The mean nearest-neighbour distance of InP (zinc blende) as the biaxial strain in the (001) plane is varied

The aim was a mean nearest-neighbour distance of 2.530 Å for InP (zinc blende), within 0.001 Å, by varying the biaxial strain in the (001) plane. Calculations used Vashishta in LAMMPS 22 Jul 2025. Only -1.5, -1, -0.5 and 0 % are available as settings for the runs.

The first run, at 0 %, gives 2.541 Å. It is known that stretching a crystal usually moves its atoms apart. The result so far was too high, so the next setting was -0.5 %. This gave 2.537 Å. A straight line through the last two runs points to about -1.38 %. The run at -1.5 %, the nearest setting, gives 2.530 Å. This lies within the tolerance, which ends the search after three runs.